## Selection among crystals of space group P1 by band gap

A crystal is sought among 12 crystals of space group P1 whose band gap lies within 0.090 eV of 0.641 eV. The candidates are calculated in turn with PBEsol, run in VASP.

For each candidate, the table lists the volume per atom obtained in earlier calculations.

| candidate | volume per atom (Å³) |
|---|---|
| Y2Al3GaN6 | 12.5 |
| Ta3NbV2N3 | 12.2 |
| AlBP2 | 15.8 |
| Hg2GeSnAsP3 | 24.3 |
| Zn2SnPbSb2As2 | 28.6 |
| Sc2TeSeO | 19.4 |
| Na6Li2HfO6 | 12.1 |
| BeAg2SiS4 | 18.6 |
| In10Sb3As6P | 29.8 |
| Al3Ga2InN6 | 11.5 |
| MgHgSi2S5O | 17.3 |
| Zn4SiGe2SnN8 | 11.5 |

For crystals of space group P1, earlier results suggest that a larger volume per atom usually comes with a smaller band gap, so the choice follows that trend.

1. For Al3Ga2InN6, chosen first, the result is 2.314 eV.
2. The last value is too high. Choosing a larger volume per atom leads to Hg2GeSnAsP3, with a volume per atom of 24.3 Å³, which gives 0.000 eV.
3. From a linear estimate, the target corresponds to a volume per atom of roughly 20.8 Å³. We therefore calculate Sc2TeSeO, whose volume per atom of 19.4 Å³ is nearest to this, and obtain 0.000 eV.
4. The value is too low. Moving to a smaller volume per atom, we calculate AlBP2, whose volume per atom is 15.8 Å³, and obtain 0.638 eV.

With a result this close to 0.641 eV, this crystal is the one looked for, and the search is complete.